Of 15 crystals of two elements, one was sought with a transverse speed of sound of 3.34 km/s, within 0.10 km/s. The transverse speed of sound was calculated candidate by candidate, using PBEsol in VASP 6.6.1.

Before the runs, the mean atomic mass of all candidates was available, as follows.

```
candidate	structure	mean atomic mass (u)
HfAl3	Cu3Au type	64.9
InSn	NiAs type	116.8
Ir3Ru	Cu3Au type	169.4
CaGa	Cmcm	54.9
NiSi	Pmmn	43.4
MnPt	P4/mmm	125.0
Hf3Ge	Pm-3n	152.0
FeO	rock salt	35.9
Li3As	P6_3/mmc	23.9
Co3Ag	Cu3Au type	71.2
SiGe	I-4m2	50.4
VO	Pm-3m	33.5
SiSn	wurtzite	73.4
Li3N	P6_3/mmc	8.7
CoAg	NiAs type	83.4
```

Among crystals of two elements, a higher mean atomic mass had mostly gone with a lower transverse speed of sound in earlier results. The search was steered by this.

Started with SiGe, which gave 3.79 km/s. Since the value was too high, the next candidate needed a higher mean atomic mass. Co3Ag, at 71.2 u, was run and gave 2.97 km/s. The last two results, joined by a straight line, placed the target near a mean atomic mass of 61.8 u. The nearest candidate left, HfAl3 at 64.9 u, was run next and gave 3.27 km/s. Its result lay within the tolerance, so this was the crystal looked for. The search ended after three runs.